Among 11 crystals of two elements, we searched for one with a mean nearest-neighbour distance of 1.63 Å to within 0.04 Å. Each candidate was calculated in turn with PBEsol as implemented in the unnamed plane-wave code. For all candidates, the mean atomic mass is known in advance, as listed below.

| candidate | structure | mean atomic mass (u) |
|---|---|---|
| CoO | R-3m | 37.47 |
| Ti5Ta | P-62m | 70.05 |
| Al7Ni | I4/mmm | 30.95 |
| NaSb | zinc blende | 72.38 |
| Ge4C | I-4m2 | 60.51 |
| CuAg2 | I4/mcm | 93.10 |
| LiHg3 | P6_3/mmc | 152.18 |
| AgPt | P4/mmm | 151.48 |
| AlAu2 | I4/mcm | 140.31 |
| IrRu3 | P6_3/mmc | 123.86 |
| LaC6 | P6_3/mmc | 30.14 |

Among crystals of two elements, a higher mean atomic mass mostly goes with a larger mean nearest-neighbour distance, according to earlier results. We use this to guide the search.

1. The first candidate was LiHg3, with a mean nearest-neighbour distance of 2.97 Å.
2. The last result exceeded the target. We therefore moved to a lower mean atomic mass and calculated LaC6 (30.14 u), obtaining 1.63 Å.

The target was reached with LaC6, at 1.63 Å.